This search sought the isotropic strain giving CsPbBr3 (cubic perovskite) a band gap of 1.69 eV, within 0.02 eV. All runs used PBEsol with the unnamed code. Runs were possible only at 0, +0.6, +1.2, +1.8, +2.4 and +3 %.

A first calculation at 0 % returned 1.43 eV. Since the opening run sat at the edge of the available settings and came out too low, only one direction was left to search. +1.8 % followed and returned 1.64 eV. From a straight line through the last two points, the target lay at about +2.23 %. A run at the nearest available setting, +2.4 %, returned 1.70 eV. That met the target of 1.69 eV within the tolerance, which closed the search.